Searching among crystals of space group R3 for a given band gap

The question is which of 12 crystals of space group R3 has a band gap of 0.8 eV to within 0.1 eV. The band gap is obtained candidate by candidate from WC calculations in FLEUR MaX-R8.1. The geometries were taken from an earlier relaxation with PBEsol, a method different from the one used here.

The mean atomic mass is already known for every candidate and is listed below:

```json
[
  {"candidate": "Mn3MoGe4", "mean atomic mass (u)": 69},
  {"candidate": "TiCd2SnO6", "mean atomic mass (u)": 49},
  {"candidate": "MgHfZnSnO6", "mean atomic mass (u)": 48},
  {"candidate": "Co3IrSi3Ge", "mean atomic mass (u)": 66},
  {"candidate": "AlFeBi2O6", "mean atomic mass (u)": 60},
  {"candidate": "ZnCdSn2O6", "mean atomic mass (u)": 51},
  {"candidate": "MgZnGe2O6", "mean atomic mass (u)": 33},
  {"candidate": "ScIn3O6", "mean atomic mass (u)": 49},
  {"candidate": "AlInO3", "mean atomic mass (u)": 38},
  {"candidate": "HfZn2SnO6", "mean atomic mass (u)": 52},
  {"candidate": "AlGa2InS6", "mean atomic mass (u)": 47},
  {"candidate": "Li2TaNbO6", "mean atomic mass (u)": 38}
]
```

To decide which candidate to try, we rely on earlier results for crystals of space group R3, in which those with a higher mean atomic mass mostly have a smaller band gap.

The search starts with Li2TaNbO6, for which the result is 3.5 eV. The result is too high, so we pick AlFeBi2O6, which has a higher mean atomic mass of 60 u. Its calculation gives 0.8 eV. We have therefore found the crystal in question and can stop here.